This search goes through 15 crystals of space group Immm to find one with a maximum zone-centre phonon frequency without LO shift of 383.3 cm⁻¹ within 20.0 cm⁻¹. Candidates are calculated one by one using PET-MAD-S 1.6 in UPET. The table below lists the mean nearest-neighbour distance of each candidate, taken from earlier calculations.

| candidate | mean nearest-neighbour distance (Å) |
|---|---|
| HfTi2N3 | 2.138 |
| Hg5SeS4 | 2.752 |
| Sc6InN7 | 2.236 |
| WMo3 | 2.739 |
| Ti2NbN3 | 2.114 |
| BaCa2F6 | 2.403 |
| Hf3CN2 | 2.271 |
| Hf3Si4N7 | 1.963 |
| SnPb2S3 | 2.946 |
| HfTi2CN2 | 2.169 |
| MgPb2SeS2 | 2.814 |
| ZrTi4N5 | 2.127 |
| Na2Au3 | 2.830 |
| NbVSi2 | 2.505 |
| HfTi4N5 | 2.124 |

Earlier results for crystals of space group Immm show that those with a larger mean nearest-neighbour distance mostly have a lower maximum zone-centre phonon frequency without LO shift. We use this to guide the choice.

First we calculate SnPb2S3 and get 207.4 cm⁻¹. Since the result is too low, the next candidate should have a smaller mean nearest-neighbour distance. We take WMo3 (2.739 Å) and get 224.7 cm⁻¹. We are below the target. The next crystal, NbVSi2, has a smaller mean nearest-neighbour distance (2.505 Å) and gives 391.2 cm⁻¹. With this result, the crystal we were after has been found.